**Finding the biaxial strain in the (001) plane that gives Si2GeSnO8 (Cmm2) a target effective hole mass**

We look for the biaxial strain in the (001) plane at which Si2GeSnO8 (Cmm2) has an effective hole mass of 1.394 mₑ, within 0.004 mₑ, using optB86b-vdW calculations in VASP 6.6.1. Each crystal structure had been relaxed with r2SCAN beforehand. Calculations are available only at the following settings: -3, -2, -1 and 0 %.

The first run, at -1 %, gives 1.364 mₑ. The value is below the target, but the direction is not yet known, so we try 0 %. This gives 1.395 mₑ. With this value inside the tolerance, no further runs are needed. Exactly 1.394 mₑ would follow at about -0.03 %, interpolated between the runs.